At what biaxial strain in the (11-20) plane does Si (P6_3/mmc) attain a minimum direct gap of 2.633 eV, to within 0.010 eV? Calculations with PBE0 in Quantum ESPRESSO are used to answer this. Structural relaxation was carried out beforehand with a different method, PBEsol. Calculations are available only at the following settings: 0, +1, +2 and +3 %.

The first run, at +2 %, gives 2.554 eV.
The result lies below the target. To establish which way to proceed, the calculation is repeated at +3 %, with the result 2.458 eV.
A linear estimate from the last two runs places the target near +1.2 %. The closest setting available is +1 %, which yields 2.634 eV.
The result lies within the tolerance, so the search is concluded.